Target: a minimum direct gap of 0.929 eV, within 0.080 eV. Candidates: 12 crystals of three elements. Each is calculated in turn with vdW-DF2 in SIESTA. The crystal structures had been relaxed with r2SCAN+D3(BJ) before these calculations. For each candidate, the mean atomic mass is already known. It is given below.

\begin{tabular}{lrr}
\hline
candidate & structure & mean atomic mass (u) \\
\hline
Bi2TeSe2 & C2/m & 141 \\
AlBAs2 & Pmm2 & 47 \\
AlBN2 & Pmm2 & 16 \\
Ga2SeS & Imm2 & 63 \\
SiSbTe3 & R-3 & 107 \\
ZnGa2S4 & I-42m & 48 \\
AlBP2 & Pmm2 & 25 \\
ZrPtS4 & P2/m & 69 \\
ZnGa2S4 & I-4 & 48 \\
Mo2TeS3 & P3m1 & 69 \\
WMoTe4 & Cm & 132 \\
H3C4S & P2\_1/c & 10 \\
\hline
\end{tabular}

The choice of candidates relies on earlier results for crystals of three elements. There, the minimum direct gap mostly falls as the mean atomic mass rises. Those with a higher mean atomic mass mostly have a smaller minimum direct gap.

The first candidate is ZnGa2S4 (I-42m). Its minimum direct gap comes out as 2.072 eV.

The value lies above the target. So the next candidate should have a higher mean atomic mass. SiSbTe3 is chosen, at 107 u. Its result is 0.596 eV.

The last result is too low. A crystal with a lower mean atomic mass is next. This is ZrPtS4, with a mean atomic mass of 69 u. It gives 0.959 eV.

This crystal is the one sought. The search ends after three runs.